For TaNbN2 (Imm2), a density of states near the Fermi level of 0.91 states/eV per atom is wanted, within 0.02 states/eV per atom. The thickness of a film with (100) faces that gives it is found from PBE calculations in SIESTA 5.4.2. Available settings: 4.4, 5.9, 7.4 and 8.9 Å. No other settings can be run.

At 8.9 Å, a first value of 0.49 states/eV per atom is obtained.

Too low a value was returned by the first run. That run had been made at an extreme setting. For this reason the remaining candidates all lie on one side, and 5.9 Å is taken next. The result is 0.56 states/eV per atom.

The direction was right, but the step was too short. The next run is made at 4.4 Å. The result is 0.90 states/eV per atom.

This lies within the tolerance of the target. The search is finished after three runs.